Calculations with PBE in GPAW 26.7.0 are used to find the strain along [100] under uniaxial stress at which BaTiO3 (Amm2) has a band gap of 2.431 eV, within 0.009 eV. Runs are available only at the following settings: -2.4, -1.6, -0.8 and 0 %.

The first run, at 0 %, gives 2.374 eV. With the first run at an end of the range and its value too low, only one direction is left to explore. The workflow continues with −0.8 %: 2.428 eV. The target of 2.431 eV is met within the tolerance after two runs.